We want the biaxial strain in the (11-20) plane at which ZnS (wurtzite) has a volume per atom of 18.958 Å³, within 0.070 Å³. The calculations for this are done with PBEsol in VASP 6.6.1. One practical point before we go on: calculations can be done only at -3, -1.5, 0, +1.5 and +3 %.

The calculation at +1.5 % comes first and gives 19.596 Å³. Our result is too high, so we need to move the setting. We know that stretching a crystal usually gives it more volume. That points us to −1.5 %, which gives 18.928 Å³. Good, that lies within the tolerance of the target value. The search ends here. For exactly 18.958 Å³, interpolation between the runs gives a setting of about −1.37 %.